The task is to find the pressure at which ReW2MoS8 (P3m1) has a mean nearest-neighbour distance of 2.396 Å, to within 0.001 Å. The mean nearest-neighbour distance is calculated with PBE+D3(BJ) in GPAW. Runs are possible at 0, 2, 4 and 8 GPa and at no other setting.

The first run, at 0 GPa, gives 2.402 Å. The value so far is too high. Since pressure usually brings the atoms closer together, the next setting to try is 4 GPa, which gives 2.391 Å.

A straight line through the last two runs reaches the target at about 2.2 GPa. The nearest available setting is 2 GPa, which gives 2.396 Å. This is within the tolerance of the target, so the search ends here.

Every calculation mentioned above appears in the table below, listed in the order it was run.

| pressure (GPa) | mean nearest-neighbour distance (Å) |
|---|---|
| 0 | 2.402 |
| 4 | 2.391 |
| 2 | 2.396 |